Using r2SCAN in GPAW, the biaxial strain in the (001) plane was adjusted from run to run to bring the band gap of PbS (rock salt) to 0.63 eV, within 0.01 eV. The available settings are limited to -1.5, 0, +1.5 and +3 %.

A first calculation at +3 % returns 0.78 eV. The first run used a setting at one end of the available range, and its value was too high. Only settings on one side therefore remain, and the next is 0 %, which gives 0.63 eV. This is within the tolerance of the target, so the search ends here.